The question is at which strain along [001] under uniaxial stress the uniaxial stress of ScInN2 (P4/mmm) reaches -1.498 GPa, within 0.300 GPa. We answer it with PBE calculations in VASP. We can only run the calculation at a fixed set of settings, namely -1.5, -0.75, +0.75 and +1.5 %.

Starting at -1.5 %, the result is -3.353 GPa.

The value so far is too low. We know that more stretching needs more tensile stress, so the next setting should lie on the side that corrects this. That points to -0.75 %, which gives -1.614 GPa.

That is within the tolerance, so the search ends here, after two runs.